### Finding the share of Se replaced by Te that gives PbSe (rock salt) a chosen Young's modulus

This section searches for the share of Se replaced by Te that gives PbSe (rock salt) a Young's modulus of 75.23 GPa, within 0.40 GPa, using r2SCAN in VASP 6.6.1. The available settings are 0, 25, 50, 75 and 100 %. Calculations at any other setting cannot be requested.

The search begins with a run at 25 %, which gives 72.04 GPa. The result lies below the target. A second run at 0 % is needed to find the direction, and it gives 75.40 GPa. The result is within the tolerance, which ends the search. Interpolating between the runs, the value would be exactly 75.23 GPa at about 1.3 %.